## A search of crystals of three elements for a given Debye temperature

Task: find which of 12 crystals of three elements has a Debye temperature of 386.90 K, within 9.00 K. Debye temperature is calculated one candidate at a time with PET-MAD-S 1.6 in UPET. Earlier calculations provide the following volumes per atom for the candidates.

| candidate | volume per atom (Å³) |
|---|---|
| Ga3InSb4 (P3m1) | 30.425 |
| TiAl2Cu (P3m1) | 15.063 |
| YGaN2 (Cm) | 13.983 |
| Ta4Ru3Os (C2) | 15.910 |
| InB2N3 (Cmc2_1) | 8.161 |
| PdPtGe (Amm2) | 15.330 |
| Cd2Hg5Se7 (R3m) | 29.534 |
| HfSiC2 (P-4m2) | 12.851 |
| MoTeSe (Pmn2_1) | 21.738 |
| Zr3HfO8 (C222) | 14.300 |
| ZnAl4Pd (R-3m) | 17.289 |
| In3AsP2 (Pmn2_1) | 26.585 |

In earlier results for crystals of three elements, the volume per atom and the Debye temperature mostly move in opposite directions. A candidate with a larger volume per atom is therefore expected to have a lower Debye temperature.

The first candidate is YGaN2, with a Debye temperature of 414.49 K.

TiAl2Cu follows, chosen for its larger volume per atom of 15.063 Å³. Result: 381.27 K.

That meets the target within the tolerance. This crystal is the one sought, and the search ends here.